## Tuning the transverse strain of PbTiO3 (P4mm) by strain along [001] under uniaxial stress

Target: a transverse strain of -0.149 % for PbTiO3 (P4mm), within 0.030 %. Setting varied: strain along [001] under uniaxial stress. Method: PBEsol in Quantum ESPRESSO 7.5. The data set covers -1.5, -0.75, +0.75 and +1.5 % and no other settings.

The search begins at -1.5 %, with a result of 0.331 %. So far the result is too high. We know that a crystal that is stretched in one direction usually shrinks across it. This points to +0.75 %, which gives -0.161 %. This is within the tolerance. The search ends here. An interpolation between the runs gives exactly -0.149 % at about +0.695 %.